Hunting for a particular minimum direct gap among crystals of space group Cm

Among 11 crystals of space group Cm, is there one whose minimum direct gap comes to 2.23 eV, within 0.10 eV? The minimum direct gap of each candidate is worked out in turn, using HSE06 in VASP.

The formation energy of every candidate is known from earlier calculations and is listed here.

```
candidate	formation energy (eV/atom)
Na2MgSnSe3S	-1.001
Ag2HgSiTe3S	-0.252
MgInAgSe3	-0.828
Ag2HgSiTe3Se	-0.240
MgVSbO6	-2.065
LaY2Al3O9	-3.258
Ag2HgSiTe3O	-0.437
ZnInAgTe3	-0.468
AlCdAgTe3	-0.507
GaBiO3	-1.557
Li2HgSiTe3S	-0.646
```

For crystals of space group Cm, past results indicate that the formation energy and the minimum direct gap tend to move in opposite directions. A higher formation energy therefore points to a smaller minimum direct gap, which informs the next choice. The first candidate is Li2HgSiTe3S, with a minimum direct gap of 1.59 eV. Since the value is below the target, a crystal with a lower formation energy comes next. Na2MgSnSe3S, whose formation energy is -1.001 eV/atom, yields 2.21 eV. This crystal is the one the search set out to find.